At which pressure does HfPtTe2Se2 (P2/m) reach a density of states near the Fermi level of 0.20 states/eV per atom, within 0.01 states/eV per atom? This is determined by calculations with r2SCAN+rVV10 in VASP 6.6.1. All structures had been relaxed beforehand using r2SCAN+D3(BJ). No runs are provided outside the set 0, 1, 2 and 4 GPa.

At 4 GPa, the first calculation yields 0.24 states/eV per atom.

Result of the first run, at an extreme setting: too high. Settings on one side are therefore excluded, and 2 GPa is run next. It gives 0.20 states/eV per atom.

That lies within the tolerance, so no further runs are made.